To find the biaxial strain in the (001) plane at which Mg2AlAgSe4 (I-42m) has a minimum direct gap of 1.71 eV (within 0.01 eV), I did a series of LDA runs with GPAW 26.7.0. The set-up only allows runs at 0, +0.8, +1.6 and +2.4 %, so I can't check any intermediate values.

At 0 %, the starting point, the result was 1.74 eV. The first run used a setting at one end of the range, and its result was too high. That leaves only the settings on one side, so I tried +1.6 % next, which gave 1.67 eV. A linear estimate from the last two points puts the target at roughly +0.69 %, so the next run was at +0.8 %, the closest available setting, giving 1.71 eV. That falls within the tolerance, so no further runs were needed.